Calculations with PBEsol in Quantum ESPRESSO are made for one candidate at a time, to find which of 11 single layers that contain sulfur has an electron affinity of 5.034 eV within 0.060 eV. For each candidate, the band gap from earlier calculations is shown in the table.

```
candidate   band gap (eV)
HgPSe2S             1.404
BiPS3               0.691
HgSbSe2S            0.748
Pb3SO6              2.675
Zr3Se4S2            0.521
CrPS4               0.640
MoS3                0.525
TaRhS4              0.356
WMo3S8              1.794
Sc2Pb2S5            0.490
Pt2SnTe4S2          1.069
```

It is known from earlier results for single layers that contain sulfur that the electron affinity is mostly smaller when the band gap is larger. The search is directed accordingly.

As the first candidate, Zr3Se4S2 is calculated, and its electron affinity comes out as 5.249 eV.

As the value is too high, HgSbSe2S is calculated next, its band gap being larger at 0.748 eV. The result is 5.053 eV.

The crystal sought is thus found after two runs.